This section determines the biaxial strain in the plane normal to [110] at which SnTe (rock salt) has a pressure of −0.8 GPa, within 0.3 GPa, using PBE in the unnamed plane-wave code. Calculations can only be run at -4.05, -1.77, +0.19 and +3.64 %.

The search begins at −1.77 %, which gives 1.1 GPa. Because stretching a crystal lowers the pressure in it, a value that is too high calls for a move toward +0.19 %. The run there gives −0.1 GPa. At +3.64 %, beyond the last setting in the same direction, the result is −1.7 GPa. No setting reaches the target. The results for the neighbouring settings +0.19 % and +3.64 % lie on either side of −0.8 GPa, but neither is within the tolerance. Closest is +0.19 %, at −0.1 GPa. A straight line between the two results crosses −0.8 GPa at about +1.7 %.